At what strain along [111] under uniaxial stress is the uniaxial stress of LaAlO3 (cubic perovskite) equal to 8.5 GPa, within 1.0 GPa? PET-OMAD-S calculations in UPET give the answer. The available settings are -3, -1.5, +1.5 and +3 %, and no others can be run.

The first run, at +1.5 %, gives 4.9 GPa.
The value so far is too low. Since more stretching needs more tensile stress, the next setting is +3 %. It gives 8.7 GPa.
The result lies within the tolerance, so no further run is needed.